**Biaxial strain in the (10-10) plane required for a target volume per atom in Zn2CdHgS4 (P3m1)**

A target volume per atom of 22.862 Å³, with a tolerance of 0.030 Å³, is set for Zn2CdHgS4 (P3m1). The required biaxial strain in the (10-10) plane is located by calculations with SevenNet-l3i5+D3(BJ) in SevenNet 0.13.0. No settings other than -1, 0, +1 and +2 % can be used for runs.

A first run is made at −1 % and gives 22.282 Å³. Because stretching a crystal usually gives it more volume, and the value so far is too low, the search was moved to +1 %. A value of 22.654 Å³ was found.

A straight-line estimate through the last two points gives about +2.1 %. The nearest available setting is +2 %, and it yields 22.844 Å³. With this, 22.862 Å³ is reached within the tolerance, and no further setting is tried.

The runs described above are collected in the following table in chronological order.

```
strain (%)  volume per atom (Å³)
−1                        22.282
1                         22.654
2                         22.844
```